To see where the minimum direct gap of LiBr (wurtzite) comes to 4.88 eV within 0.02 eV, I varied the thickness of a film with (10-10) faces and calculated each case with PBEsol in GPAW. The settings available to me are 3.6, 7.2, 10.7 and 14.3 Å, and nothing in between.

I began with 3.6 Å, which gave 5.34 eV.
The value from my first run was too high, and that run had used the last setting available in that direction. That left one side only, so I tried 7.2 Å and got 4.99 eV.
That moved toward the target, though not enough. I continued to 14.3 Å and got 4.82 eV.
Since the runs at 7.2 Å and 14.3 Å bracket the target, I went to 10.7 Å in between and got 4.87 eV.
Close enough to the target, so I stopped here.